## Crystals that contain scandium with a prescribed effective hole mass

Calculations with PBEsol in Quantum ESPRESSO, one candidate at a time, are to find which of 11 crystals that contain scandium has an effective hole mass of 0.393 mₑ within 0.060 mₑ.

The table below lists the band gap of every candidate, taken from earlier calculations.

| candidate | band gap (eV) |
|---|---|
| ScAlN2 (P-4m2) | 2.077 |
| Sc4GaN5 (I4/m) | 0.507 |
| Y5ScTa2O14 (C2/m) | 3.440 |
| YScAl2N4 (C2/m) | 0.693 |
| YScGa2O6 (P2_1/c) | 2.297 |
| Sc4Ga3N7 (Cm) | 1.132 |
| Y4Sc2GaInN8 (Cm) | 0.721 |
| KScHf2O6 (I-42m) | 3.237 |
| LaYSc2O6 (P4/mmm) | 2.521 |
| ScAl2B2N5 (R3m) | 2.341 |
| LaScAl2O6 (R32) | 3.800 |

Among crystals that contain scandium, a larger band gap has mostly come with a larger effective hole mass in earlier results, which guides the selection.

1. The first candidate is LaScAl2O6, with an effective hole mass of 0.984 mₑ.
2. Since the result is too high, LaYSc2O6 is taken next, with its smaller band gap of 2.521 eV. It gives 0.702 mₑ.
3. A linear estimate from the last two results places the target near a band gap of 1.120 eV. The closest remaining candidate is Sc4Ga3N7 (1.132 eV), which gives 0.453 mₑ.

The crystal sought is thus found, its value meeting the target of 0.393 mₑ within the tolerance.